Control of the in-plane stress of C (R-3m) by the biaxial strain in the (0001) plane

For C (R-3m), the biaxial strain in the (0001) plane is sought at which the in-plane stress comes to 18.82 GPa within 2.00 GPa. The runs use rev-vdW-DF2 in VASP 6.6.1. Calculations are available only at the following settings: -1.6, -0.8, +0.8 and +1.6 %.

A first run is made at −1.6 %. It gives −21.00 GPa. The value so far is too low. Since more stretching needs more tensile stress, the next run uses −0.8 %, which gives −10.08 GPa. A straight line through the two latest runs gives about +1.32 %. Rounded to the nearest setting, +1.6 %, the run yields 17.85 GPa. The target of 18.82 GPa is thus met within the tolerance, and the search stops here.

All runs, in the order performed, are collected in the table below.

```
strain (%)  in-plane stress (GPa)
−1.6                       −21.00
−0.8                       −10.08
1.6                         17.85
```